Task: among 16 crystals that contain magnesium, find one with a volume per atom of 13.745 Å³, within 1.000 Å³. Each candidate is calculated separately with r2SCAN in the unnamed plane-wave code.

For every candidate, the mean atomic mass is already available:

| candidate | structure | mean atomic mass (u) |
|---|---|---|
| MgNiO3 | R-3 | 26 |
| LaMg3 | Fm-3m | 53 |
| Mg2ZnCdO4 | P4/mmm | 36 |
| MgTe | wurtzite | 76 |
| MgO | zinc blende | 20 |
| MgCd5Te4Se2 | P3m1 | 105 |
| La6MgIn | Cm | 122 |
| Ba2MgInGe2 | Pmm2 | 93 |
| MgCd2CoO4 | P3m1 | 47 |
| MgZnSn2O6 | R3 | 42 |
| LuMg3 | Cu3Au type | 62 |
| MgSeO4 | Cmcm | 28 |
| MgH2 | Pa-3 | 9 |
| Sr2MgSb2 | Cmc2_1 | 89 |
| LuMg2TaO6 | P4/mmm | 50 |
| MgZnO2 | P4/mmm | 30 |

To pick the next candidate, we use a trend seen in earlier results for crystals that contain magnesium: a higher mean atomic mass mostly comes with a larger volume per atom. As a first candidate, MgO gives 11.883 Å³. Too low. A higher mean atomic mass is needed, so MgNiO3 (26 u) is next, giving 9.285 Å³. Against the rule of thumb, MgNiO3 takes the result further from the target. Clearly mean atomic mass is not the only factor, and the search continues. With the value below the target, MgZnSn2O6 is chosen for its higher mean atomic mass of 42 u. It yields 11.346 Å³. Drawing a straight line through the last two results gives a mean atomic mass of about 61 u. The closest remaining candidate is LuMg3, at 62 u, which gives 24.203 Å³. Taking a straight line through the last two points, the target falls at a mean atomic mass of about 46 u. Nearest among the rest is MgCd2CoO4 at 47 u, giving 13.951 Å³. The search among the candidates therefore ends with this crystal, whose result lies within the tolerance.